Goal: find, among 9 films that contain lanthanum, a crystal whose minimum direct gap is 1.614 eV within 0.050 eV. Calculations use PBE in Quantum ESPRESSO 7.5, one candidate at a time. Earlier calculations already give the mean nearest-neighbour distance of every candidate, listed below.

| candidate | crystal structure | film | mean nearest-neighbour distance (Å) |
|---|---|---|---|
| La2ScInO6(010) | P2_1/c | 5.7 Å | 2.1188 |
| LaSO(110) | Cmce | 5.4 Å | 2.1660 |
| LaAsO3(001) | P2_1/m | 12.1 Å | 1.9484 |
| LaI3(10-11) | P6_3/m | 8.0 Å | 3.1334 |
| LaYO3(010) | P2_1/m | 3.8 Å | 2.1893 |
| La2TeO2(101) | I4/mmm | 7.9 Å | 2.5008 |
| LaTaN2F2(110) | Cmc2_1 | 3.7 Å | 2.0400 |
| LaAlO3(100) | I4/mcm | 10.8 Å | 1.9893 |
| La2SO2(11-20) | P-3m1 | 8.1 Å | 2.4283 |

For films that contain lanthanum, past results show a larger mean nearest-neighbour distance usually together with a smaller minimum direct gap. Candidates are picked accordingly. For LaTaN2F2(110), the first candidate, the calculated minimum direct gap is 2.792 eV. Too high. Next is La2TeO2(101), which has a larger mean nearest-neighbour distance (2.5008 Å), giving 1.620 eV. Found it. This crystal meets the tolerance after two runs.